**Which of the crystals of three elements has the wanted Debye temperature**

Among 9 crystals of three elements, we look for one that reaches a Debye temperature of 344.57 K, within 10.00 K, calculating each candidate with PET-OMat-S in UPET. We start from the mean atomic mass of each candidate, which the table gives:

```
candidate	structure	mean atomic mass (u)
Mn4Ga5Ni	P4/mmm	62.71
Sr3Te2Se	P-6m2	99.51
Cu2BiSb	P-6m2	114.46
TiNi4Mo	F-43m	63.10
Ga3As2P	Imm2	65.00
Sn3TeSe2	P-3m1	106.95
Al2CuPt	P4mm	78.15
NbCrN2	P-6m2	43.23
CrMo3N2	C2/m	61.31
```

Earlier results for crystals of three elements guide the search. In these crystals, the Debye temperature is mostly lower when the mean atomic mass is higher. A first calculation for TiNi4Mo yields 473.18 K. The result lies above the target. We therefore turn to Al2CuPt, whose mean atomic mass of 78.15 u is higher, and obtain 249.62 K. Joining the last two results by a straight line, we expect the target at a mean atomic mass of about 71.76 u. Ga3As2P, at 65.00 u, lies nearest and gives 342.70 K. The crystal thus fulfils the condition, and the search ends after three runs.